Which of 11 films that contain strontium reaches a surface energy of 0.41 J/m² within 0.02 J/m²? I address this with MACE-MPA-0 calculations in MACE, one candidate after another.

From earlier calculations, I have the following values of mean nearest-neighbour distance for the candidates.

```
candidate        crystal structure    film  mean nearest-neighbour distance (Å)
Sr2N(11-20)                   R-3m   5.7 Å                               2.4061
BaSrZrTiO6(100)                I-4   5.7 Å                               2.0419
Sr4CoCuN4(100)                C2/m  18.6 Å                               2.1037
SrCeO3(11-20)                 P3m1   5.8 Å                               2.2258
SrZn2Sb2(11-20)              P-3m1   4.5 Å                               2.8102
Sr3Hg2(100)                 P4/mbm   4.6 Å                               3.1955
Sr3Al2O6(101)               I4/mmm   7.4 Å                               2.0343
SrCu2O3(100)                  Cmmm   5.9 Å                               2.0068
Sr2SnBiP2(110)                P4mm  12.6 Å                               2.7121
SrZrTiPbO6(100)                I-4   8.6 Å                               2.0707
SrLaGaO4(100)                 I4mm   3.8 Å                               2.1280
```

Since earlier results for films that contain strontium mostly pair a larger mean nearest-neighbour distance with a lower surface energy, I use the mean nearest-neighbour distance to pick which candidate to try.

I start with Sr2N(11-20), whose surface energy comes out as 0.61 J/m². The value lies above the target, so I select SrZn2Sb2(11-20), with a larger mean nearest-neighbour distance of 2.8102 Å. I find 0.42 J/m². This crystal is the one sought, as its value is close enough to 0.41 J/m² to meet the tolerance.